Finding the right biaxial strain in the (0001) plane for a chosen maximum zone-centre phonon frequency without LO shift in LiCl (wurtzite)

Calculations with PBEsol, run in Quantum ESPRESSO, are used here to find the biaxial strain in the (0001) plane that brings the maximum zone-centre phonon frequency without LO shift of LiCl (wurtzite) to 376.7 cm⁻¹ within 1.0 cm⁻¹. The calculations can only be run at a fixed set of settings: -2.4, -1.6, -0.8 and 0 %.

Starting at −1.6 %, the calculation gives 385.9 cm⁻¹. This lies above the target. A second run at −0.8 % is needed to find the direction, and it gives 377.2 cm⁻¹. Close enough: the search is complete.